Biaxial strain in the (110) plane as a control on the band gap of CdGeP2 (I-42d)

We ask at which biaxial strain in the (110) plane the band gap of CdGeP2 (I-42d) reaches 0.80 eV, within 0.01 eV, and answer with LDA calculations in Quantum ESPRESSO 7.5. The structures come from an earlier relaxation with HSE06. The answer has to come from a fixed set of settings, because runs are possible only at -3, -2, -1 and 0 %.

Our first setting is -2 %. It gives 0.75 eV. We fall short of the target, but one point does not tell us which way to move. A second run at -3 % gives 0.81 eV. This is within the tolerance, so the search stops here. Between the runs, an interpolation places exactly 0.80 eV at about -2.83 %.